### Search over strain along [0001] under uniaxial stress for a prescribed volume per atom in MoSn2S6 (R-3)

The aim is to find the strain along [0001] under uniaxial stress at which the volume per atom of MoSn2S6 (R-3) equals 21.51 Å³ to within 0.01 Å³. Calculations were performed with rev-vdW-DF2 in Quantum ESPRESSO 7.5. Within this data set, the setting takes the values -1.5, -1, -0.5 and 0 % only.

The search starts at 0 %, with a result of 21.66 Å³. It is known that stretching a crystal usually gives it more volume. As the value so far is too high, the next run used -0.5 % and yielded 21.59 Å³. From a straight line through the previous two runs, the target is expected at about -1.07 %. The next run was therefore made at -1 % and gives 21.51 Å³. This value lies within the tolerance of the target, and the search stops here.